**GeO2 (rutile): maximum zone-centre phonon frequency without LO shift controlled by strain along [110] under uniaxial stress**

For GeO2 (rutile), the strain along [110] under uniaxial stress is sought at which the maximum zone-centre phonon frequency without LO shift equals 807.12 cm⁻¹ within 2.00 cm⁻¹. All runs use PBEsol in the unnamed code. Of all possible settings, only -2, -1, 0, +1 and +2 % are covered by calculations.

Starting at 0 % yields 816.99 cm⁻¹.
Too high, and with only one point the trend is unknown. A run at +2 % gives 799.56 cm⁻¹.
On a straight line through the previous two results the target falls at about +1.1 %. Running at +1 %, the nearest setting, gives 807.48 cm⁻¹.
Here the result is close enough to 807.12 cm⁻¹ to fall within the tolerance, which ends the search.

The table below gives every run in the sequence in which it was performed.

```
strain (%)  max. phonon at Γ, no LO shift (cm⁻¹)
0                                         816.99
2                                         799.56
1                                         807.48
```